Calculations with LDA, run in GPAW 26.7.0, were set up to find the strain along [11-20] under uniaxial stress at which the minimum direct gap of GaSe (P6_3mc) reached 0.660 eV, give or take 0.008 eV. Before these calculations, the crystal structures had been relaxed with r2SCAN+D3(BJ). Only a fixed set of settings was available for the simulations: -0.5, 0, +0.5 and +1 %.

The initial run was made at 0 % and gave 0.728 eV.

That was too high, and a single run could not show which way to go, so a second run followed at +1 %. It gave 0.646 eV.

With the target somewhere between 0 % and +1 %, a run at +0.5 % followed. The result was 0.686 eV.

No setting hit the mark. The neighbours +0.5 % and +1 % bracketed 0.660 eV, yet both missed by more than the tolerance allowed. Of the two, +1 % came closest, with 0.646 eV, and a straight line through both results crossed the target near +0.82 %.

The table below lists every run described above, in the order in which it was made.

```
strain (%)	minimum direct gap (eV)
0	0.728
1	0.646
0.5	0.686
```